# A target volume per atom among crystals that contain caesium

Among 16 crystals that contain caesium, we look for one with a volume per atom of 28.8 Å³, to within 0.8 Å³. Each candidate is calculated in turn, with revTPSS in VASP 6.6.1. The table below gives the mean atomic mass of each candidate, which is known beforehand.

```
candidate	mean atomic mass (u)
CsLiSO (P3m1)	46.98
CsPbBr3 (cubic perovskite)	115.96
CsMgBi (P4/nmm)	122.06
CsF (rock salt)	75.95
CsPbI2Cl (Pmmm)	125.87
CsRbPtI6 (F-43m)	130.54
Cs2PtI6 (Fm-3m)	135.81
Cs3SbBr6 (Fm-3m)	99.99
CsCaBr3 (cubic perovskite)	82.54
Cs2SnI6 (Fm-3m)	127.33
Cs2YAgI6 (Fm-3m)	122.40
Cs2TaNbO6 (Fm-3m)	63.57
Cs2HfI6 (Fm-3m)	133.97
Cs2Ga2Br3Cl3 (Fmm2)	75.13
Cs2AgAsBr6 (Fm-3m)	92.80
Cs2WCl6 (Fm-3m)	73.60
```

Earlier results for crystals that contain caesium show that those with a higher mean atomic mass mostly have a larger volume per atom. We use this to guide the choice. Starting with Cs2YAgI6, we get 43.9 Å³. Since the result is above the target, we pick Cs2WCl6, with a lower mean atomic mass of 73.60 u. Result: 31.2 Å³. A straight line through the last two results puts the target at a mean atomic mass of about 64.38 u. Of those left, Cs2TaNbO6 comes nearest (63.57 u), and it gives 14.0 Å³. Let's close this search. Our rule and the runs so far tell us the right crystal should sit between 63.57 u and 73.60 u in mean atomic mass. There is no remaining candidate in that interval. Of everything we computed, Cs2WCl6 came closest, with 31.2 Å³.